Finding the strain along [100] under uniaxial stress that gives Ti2Ta2NiRu5 (P4mm) a chosen volume per atom

The question here is at which strain along [100] under uniaxial stress the volume per atom of Ti2Ta2NiRu5 (P4mm) reaches 14.22 Å³, to within 0.01 Å³. We answer it with PBEsol calculations in Quantum ESPRESSO. We can run calculations at -3.6, -2.4, -1.2 and 0 % and at no other settings.

A first calculation at 0 % yields 14.27 Å³. As stretching a crystal usually gives it more volume, and the result so far is too high, −2.4 % is tried next. It yields 14.16 Å³.

A linear estimate from the last two runs gives about −1.1 %. The nearest setting we can use is −1.2 %, and it yields 14.22 Å³. That is close enough to the target of 14.22 Å³, and the search stops after three runs.